Picking a candidate from crystals that contain bromine by minimum direct gap

We are looking among 15 crystals that contain bromine for one with a minimum direct gap of 2.2 eV, give or take 0.1 eV. Candidates are calculated one by one with PBE+D3(BJ) in VASP.

Earlier calculations give the following formation energy for each candidate.

| candidate | structure | formation energy (eV/atom) |
|---|---|---|
| AuBiBr4 | Cmmm | −0.590 |
| NaAlBr4 | Cmmm | −1.391 |
| AlCuBr4 | C2/m | −0.936 |
| K2GeBr6 | P4/mnc | −1.319 |
| Sc2Br3Cl3 | R3 | −2.102 |
| MgZnBrN | R3m | −0.691 |
| AuSbAsBr | R3m | 0.005 |
| Mg2PBr | R3m | −0.785 |
| In2BrClO2 | Pmm2 | −1.434 |
| TiPbBr6 | R3 | −1.282 |
| LiInBr4 | P3m1 | −0.999 |
| Zr2Br3Cl5 | P1 | −1.809 |
| Sn2I3Br | P3m1 | −0.864 |
| MgPbBr2Cl2 | Cm | −1.489 |
| Cd2BrCl3 | P3m1 | −1.152 |

The choice is guided by earlier results for crystals that contain bromine, where a higher formation energy usually came with a smaller minimum direct gap.

The first candidate is AlCuBr4, and its minimum direct gap comes out at 1.3 eV.

Below target, so on to K2GeBr6, where the formation energy is lower (−1.319 eV/atom). It gives 0.9 eV.

K2GeBr6 moved us further from the target, contrary to the rule of thumb. So formation energy alone does not decide it, and we continue. We fell short, so the next pick has a lower formation energy. That is Zr2Br3Cl5, with −1.809 eV/atom, giving 3.1 eV.

From the last two runs, a linear estimate suggests a formation energy near −1.609 eV/atom. MgPbBr2Cl2 is closest among the rest at −1.489 eV/atom, and it comes out at 3.7 eV.

The result for MgPbBr2Cl2 moved away from the target, against the rule of thumb, so formation energy is clearly not the whole story. We carry on. Since the value is too high, we try NaAlBr4, which has a higher formation energy of −1.391 eV/atom. Result: 2.2 eV.

The search is done, since this crystal is the match. Total: five runs.